Which of 10 crystals of space group R-3m has a minimum direct gap of 7.943 eV, within 0.300 eV? We calculate the minimum direct gap for one candidate at a time with GLLB-SC in GPAW 26.7.0. The structures used here come from an earlier relaxation with PBE.

For all candidates, the mean atomic mass is known in advance:

| candidate | mean atomic mass (u) |
|---|---|
| Ge2TeSe | 87.96 |
| Cs2O | 93.94 |
| BaCaCl2F2 | 47.72 |
| YTlS2 | 89.35 |
| NaScF4 | 23.99 |
| SrPbF4 | 61.80 |
| KNaF2 | 25.02 |
| RbNaF2 | 36.61 |
| CsNaF2 | 48.47 |
| NaLiSb2F12 | 31.34 |

Among crystals of space group R-3m, a higher mean atomic mass mostly goes with a smaller minimum direct gap. Earlier results show this, and the search uses it.

Candidate 1 is NaLiSb2F12, with a result of 8.888 eV.

This is too high. So a crystal with a higher mean atomic mass is next: RbNaF2, with 36.61 u. It gives 11.482 eV.

The result for RbNaF2 moved away from the target, against the rule of thumb. So mean atomic mass is not all that counts. The search goes on. Since the result was above the target, we moved to a higher mean atomic mass and took SrPbF4 (61.80 u), which gave 8.079 eV.

This crystal is the match. The search took three runs.